Objective: identify which of 12 crystals that contain tin has a volume per atom of 36.616 Å³, within 1.000 Å³. The volume per atom is calculated with LDA in CP2K 2026.2, one candidate at a time.

The mean atomic mass of each candidate is already known and is listed below.

```
candidate       structure  mean atomic mass (u)
Rb2CaSnBrCl5         Amm2                 58.69
Mg2Sn3O8             C2/m                 40.98
KScSn2O6             Amm2                 41.75
Si4GeSn2C5             Cm                 40.20
GeSnO4               Cmmm                 42.56
CdSnI4               C2/m                123.12
Si3Sn                Cmcm                 50.74
Si6SnC                R3m                 37.40
Si2Ge3Sn             Imm2                 65.46
GeSn3O8              Cmmm                 46.40
Co3Ni3Sn4Te2S2         Cm                 81.93
ZnSnTe2             P-6m2                109.82
```

Guide for crystals that contain tin: a higher mean atomic mass mostly means a larger volume per atom, according to earlier results.

Starting with Co3Ni3Sn4Te2S2, the calculated volume per atom is 16.460 Å³. To raise the value, a crystal with a higher mean atomic mass is taken: CdSnI4, at 123.12 u. Its result is 36.285 Å³. This is the crystal sought, and the search ends.